For 12 crystals that contain nickel, the aim was to find one with a mean nearest-neighbour distance of 2.265 Å, within 0.040 Å. The mean nearest-neighbour distance was obtained one candidate at a time, with PET-OMat-S in UPET 0.3.1.

Below, each candidate is given with its mean atomic mass, which was known in advance.

```
candidate	structure	mean atomic mass (u)
CrFeNi2P2	P-62m	48
Hf3CoNi2P3	Amm2	89
ZnNiSn8	C222	107
Ni2SiO4	spinel	30
ZrNiGe2	Immm	74
Co3Ni2	P-3m1	59
CoNiMo2Si2	R-3m	61
In6Ni4CuAu	Immm	99
NiAu	R-3m	128
TbNiSb	half-Heusler	113
V2NiSnO8	C2/m	34
LaNi2As2	I4/mmm	81
```

Among crystals that contain nickel, earlier results indicate that the mean nearest-neighbour distance is mostly larger where the mean atomic mass is higher. This served as a guide in the search. The first candidate taken was ZnNiSn8, and its mean nearest-neighbour distance came out as 2.757 Å. The result exceeded the target, and Co3Ni2, whose mean atomic mass was 59 u, was chosen for its lower mean atomic mass. It gave 2.467 Å. Too high a result was obtained, and the next candidate, V2NiSnO8, was picked for its lower mean atomic mass of 34 u. Its result is 1.789 Å. A linear estimate from the last two results places the target at a mean atomic mass of about 52 u. The nearest remaining candidate is CrFeNi2P2, at 48 u, which gave 2.252 Å. This lies within the tolerance, and the search was stopped after four runs, with this crystal as the result.